## Data for crystals that contain thallium: locating a given volume per atom

Which of 10 crystals that contain thallium has a volume per atom of 18.9 Å³, within 0.6 Å³? To answer this, the volume per atom is calculated for one candidate at a time with r2SCAN in the unnamed code.

Each candidate is listed below together with its mean atomic mass, which is already known.

```
candidate,structure,mean atomic mass (u)
Tl3O2,P-3m1,129.0
TlPbF3,cubic perovskite,93.7
TlBiSe2,R-3m,142.8
SrTlI3,cubic perovskite,134.5
TlBr,CsCl type,142.1
LiTlSe2,P-4m2,92.3
TlCdBr3,cubic perovskite,111.3
TlBr3,Cu3Au type,111.0
TlSbO2,R-3m,89.5
TlRhO2,R-3m,84.8
```

In earlier results for crystals that contain thallium, a larger volume per atom was mostly found where the mean atomic mass was higher. This relation, limited to crystals that contain thallium, is used to select candidates.

Beginning with TlCdBr3, the result is 32.6 Å³.

This is too high, so the next candidate has a lower mean atomic mass: TlRhO2, with 84.8 u. It gives 13.8 Å³.

Joining the last two results by a straight line gives a mean atomic mass of about 92.0 u for the target. LiTlSe2, with 92.3 u, is the closest of those remaining and gives 27.2 Å³.

A straight line through the last two results puts the target at a mean atomic mass of about 87.7 u. Of the candidates left, TlSbO2 comes closest (89.5 u), and it gives 17.3 Å³.

The search was closed after four runs without a match. On the results so far and the rule guiding the search, the crystal sought should have a mean atomic mass between 89.5 u and 92.3 u, yet none of the untried candidates falls within that interval. The closest value found was that of TlSbO2, at 17.3 Å³.